Calculations with PBEsol, run in VASP, are used to locate the biaxial strain in the (111) plane at which the volume per atom of SiC (zinc blende) comes to 10.154 Å³, with a tolerance of 0.040 Å³. Calculations are available at -2, -1, 0, +1 and +2 % and at no other settings.

Starting at +1 % gives a value of 10.540 Å³. With the current result too high, the next step follows from the fact that stretching a crystal usually gives it more volume. That step is −1 %, and its value is 10.170 Å³. This lies within the tolerance of the target, and the search ends after two runs.